### Search for a target elastic constant C13 in a set of crystals of four elements

This brief records a search among 10 crystals of four elements for an elastic constant C13 of 51.8 GPa (tolerance 2.0 GPa). Each candidate is calculated in turn with SIESTA at the vdW-DF-cx level. For each candidate, the formation energy has already been calculated. These values are as follows.

```json
[
  {"candidate": "Ba2CuO2F (R-3m)", "formation energy (eV/atom)": -2.545},
  {"candidate": "KLaSn2O6 (P4/mmm)", "formation energy (eV/atom)": -2.356},
  {"candidate": "CdSn2Se2S (P3m1)", "formation energy (eV/atom)": -0.589},
  {"candidate": "SrCdSnH2 (P3m1)", "formation energy (eV/atom)": -0.402},
  {"candidate": "KNaAl2Te4 (I422)", "formation energy (eV/atom)": -0.784},
  {"candidate": "GaIn3Sb2As2 (R3m)", "formation energy (eV/atom)": -0.133},
  {"candidate": "MgZn4Se2S3 (R3m)", "formation energy (eV/atom)": -0.870},
  {"candidate": "Sc2GaInSe6 (R3)", "formation energy (eV/atom)": -1.113},
  {"candidate": "BaAlSiH (P3m1)", "formation energy (eV/atom)": -0.585},
  {"candidate": "Sc2AlInN4 (P4/mmm)", "formation energy (eV/atom)": -1.478}
]
```

For crystals of four elements, previous results indicate that the elastic constant C13 is mostly lower where the formation energy is higher. The choice of candidates is guided accordingly.

BaAlSiH is calculated first. Its elastic constant C13 is 25.2 GPa. Being too low, the last result points to a lower formation energy. Sc2GaInSe6, with -1.113 eV/atom, is calculated next and gives 51.1 GPa. With this result inside the tolerance, the crystal is identified and the search stops.